Tuning the density of Si4GeSn2C (Cm) by varying the biaxial strain in the (001) plane

In this example, the biaxial strain in the (001) plane is sought at which the density of Si4GeSn2C (Cm) reaches 4.27 g/cm³, within 0.01 g/cm³. The question is answered by calculations with r2SCAN in GPAW 26.7.0. Runs are restricted to a fixed set of settings, namely -0.75, 0, +0.75 and +1.5 %.

At −0.75 %, the first run gives 4.36 g/cm³. So far the result is too high. It is known that stretching a crystal usually lowers its density. Accordingly, +0.75 % is tried next, and 4.28 g/cm³ is obtained. This is within the tolerance, so the search is complete.